Finding a target change in volume per atom among point defects in crystals that contain sulfur

Among 13 point defects in crystals that contain sulfur, one with a change in volume per atom of −7.9 % ± 0.3 % is to be found. PBEsol calculations in VASP are made for one candidate at a time. The distance to the site's neighbours of each candidate, known from earlier calculations, is listed in the table below.

| candidate | crystal structure | defect | mean distance to neighbours (Å) |
|---|---|---|---|
| CdHg5SeS5 | P3m1 | N-doped, cell of 36 atoms | 2.196 |
| Y2MgS4 | spinel | Ti-doped, cell of 28 atoms | 2.513 |
| CuS | P6_3/mmc | 16.7% N | 2.042 |
| LaCuSO | P4/nmm | Cl-doped, cell of 32 atoms | 3.184 |
| MgZn2CdS4 | P3m1 | 25% P | 2.476 |
| ScS | rock salt | P-doped, cell of 32 atoms | 2.551 |
| Cd5Se2S3 | R3m | 20% In | 2.631 |
| Zn6TeSe3S2 | P3m1 | P-doped, cell of 36 atoms | 2.288 |
| AlAgS2 | I-42d | Cu-doped, cell of 32 atoms | 2.335 |
| Ni3Pb2S2 | R-3m | Fe-doped, cell of 28 atoms | 2.190 |
| BaNiS2 | P4/nmm | 12.5% Fe | 2.266 |
| CoS | NiAs type | Bi-doped, cell of 36 atoms | 2.626 |
| Mg7CdTe2S6 | P3m1 | 14.3% Au | 2.611 |

Previous calculations on point defects in crystals that contain sulfur mostly show a larger change in volume per atom for those with a larger distance to the site's neighbours. The search was guided accordingly.

For Fe-doped Ni3Pb2S2, the first candidate, a change in volume per atom of −0.1 % is calculated. Too high a value is found, so the search moves to a smaller distance to the site's neighbours. For CuS with 16.7% N, with 2.042 Å, −7.8 % is obtained. With this, the sought crystal is found, and no further candidates were calculated.